# Finding the number of layers that gives InS (P6_3/mmc) a chosen ionisation energy

Question: at which number of layers does the ionisation energy of InS (P6_3/mmc) reach 6.556 eV, within 0.030 eV? Calculations with LDA in CP2K answer it. The geometries come from a prior relaxation with PBE+D3(BJ). Only the settings 1, 2, 3 and 4 layers are available for runs.

The search starts at 4 layers, which gives 6.051 eV. The value from the first run, taken at an end of the range, is too low. This leaves the settings on one side only, and 3 layers comes next, giving 6.125 eV. Since the last step fell short, the search goes on to 2 layers, which gives 6.264 eV. Right direction, too short a step. Going further, to 1 layer, gives 6.561 eV. This lies within the tolerance of the target, so no further run is needed. Total: four runs.